## Mean nearest-neighbour distance of InAlN2 (Pna2_1) as a function of thickness of a film with (100) faces

We asked at which thickness of a film with (100) faces the mean nearest-neighbour distance of InAlN2 (Pna2_1) reaches 1.9334 Å, to within 0.0030 Å, and answered this with PBE calculations in Quantum ESPRESSO. Only the settings 5.8, 8.6, 11.5 and 14.4 Å are accessible in these calculations.

At 5.8 Å, the first calculation yields 1.8788 Å. Because the first run was made at an extreme setting and its value came out too low, the search can move in one direction only. With 8.6 Å, the result is 1.9064 Å. The last step helped but was not large enough. A run further on, at 11.5 Å, gives 1.9229 Å. The value approached the target without reaching it, so the next run is further along, at 14.4 Å. This yields 1.9328 Å. That result lies within the tolerance, so the search stops after four runs.